Here the target is a density of 10.31 g/cm³ for Fe2Ni9Pt (P4/mmm), within 0.02 g/cm³, and the quantity we vary is the biaxial strain in the (100) plane. Calculations are done with PBEsol in VASP. Keep in mind that calculations are available only at 0, +1.5, +3 and +4.5 %, so the answer has to be one of these settings.

A first run at 0 % gives 10.55 g/cm³. So far the result is too high. Recall that stretching a crystal usually lowers its density. Following that, we try +1.5 % next and obtain 10.43 g/cm³. From the last two runs, a linear estimate gives roughly +3.0 %. The closest available choice is +3 %, where we find 10.32 g/cm³. That is within the tolerance, which ends the search after three runs.

All runs discussed so far are collected below in the order in which they were made.

```
strain (%),density (g/cm³)
0,10.55
1.5,10.43
3,10.32
```